We searched 10 films that contain gallium for an electron affinity of 4.238 eV within 0.050 eV, running PBEsol in Quantum ESPRESSO 7.5 on one candidate at a time. The band gap of each candidate was known from earlier calculations:

| candidate | crystal structure | film | band gap (eV) |
|---|---|---|---|
| AlGa2In2P5(010) | Cm | 5.9 Å | 0.49 |
| AlGa2AsP2(11-20) | P3m1 | 9.8 Å | 0.78 |
| Ga2InAsP2(010) | Cm | 4.0 Å | 1.69 |
| GaSiO3(11-20) | P-31m | 9.4 Å | 3.29 |
| Al2Ga4BiSbP4(11-20) | – | 8 Å, Bi at the surface | 0.80 |
| GaTlAsP(11-20) | P3m1 | 4.1 Å | 1.61 |
| GaN(110) | zinc blende | 20.7 Å | 1.55 |
| GaTlSe2(100) | I4/mcm | 8.0 Å | 0.84 |
| AlGaInSb3(010) | Imm2 | 8.9 Å | 0.57 |
| GaAlN2(100) | Pca2_1 | 13.6 Å | 2.24 |

In earlier results for films that contain gallium, the electron affinity was mostly smaller when the band gap was larger. The candidates were chosen with this in mind. We started with Ga2InAsP2(010), which gave 3.706 eV. Too low: the next choice was AlGa2AsP2(11-20), whose band gap was smaller at 0.78 eV. The result was 4.529 eV. A straight line through the last two results put the target at a band gap of about 1.10 eV. Of those left, GaTlSe2(100) came nearest, at 0.84 eV, and gave 4.921 eV. Contrary to the rule of thumb, GaTlSe2(100) took the result further from the target. The band gap alone did not decide the outcome, and we continued. Since the result was too high, we chose GaTlAsP(11-20), with a larger band gap of 1.61 eV. It gave 3.828 eV. The linear estimate pointed to a band gap of about 1.32 eV. Among the remaining candidates, GaN(110) was nearest with 1.55 eV, and it gave 4.262 eV. It met the target of 4.238 eV, so no further crystals were examined.